Calculations with PBEsol in VASP serve to locate the pressure at which LiNbO3 (R3c) reaches a mean nearest-neighbour distance of 1.88 Å, within 0.01 Å. Only the settings 0, 4, 8 and 16 GPa were available for the runs.

With the setting at 0 GPa, the first result is 1.92 Å.

With the value too high, the choice of the next setting follows from the fact that pressure usually brings the atoms closer together. It is 8 GPa, with a result of 1.90 Å.

Linear estimation from the last two runs gives about 16.0 GPa. At 16 GPa, the closest setting available, the result is 1.88 Å.

With this value inside the tolerance, the search stops after three runs.